The question is which of 10 crystals that contain gallium has a minimum direct gap of 1.10 eV, within 0.10 eV. The minimum direct gap is calculated with r2SCAN in VASP, one candidate at a time. The crystal structures had been relaxed beforehand with PBEsol.

For all candidates, the mean atomic mass is known in advance:

```
candidate   structure  mean atomic mass (u)
AlGa2InSb4       Pmm2                    96
GaInN2           R-3m                    53
GaIn2N3          Imm2                    57
AlGa2P3         I-4m2                    43
Ga3Os        P4_2/mnm                   100
Al5GaP6          P31m                    33
AlGaInN3         P4mm                    42
MgAlGaO4         Imma                    26
GaAlN2         Pmc2_1                    31
Lu2GaInO6       P-6m2                    63
```

Earlier results for crystals that contain gallium show that those with a higher mean atomic mass mostly have a smaller minimum direct gap. The choice of candidate follows this rule. The first candidate is Al5GaP6, with a minimum direct gap of 2.50 eV. Since the result lies above the target, the next candidate should have a higher mean atomic mass. The choice is GaIn2N3 (57 u), giving 0.38 eV. A straight line through the two latest results suggests a mean atomic mass near 49 u. The remaining crystal closest to it is GaInN2 (53 u), with a result of 1.20 eV. This crystal matches the target, and the search ends here.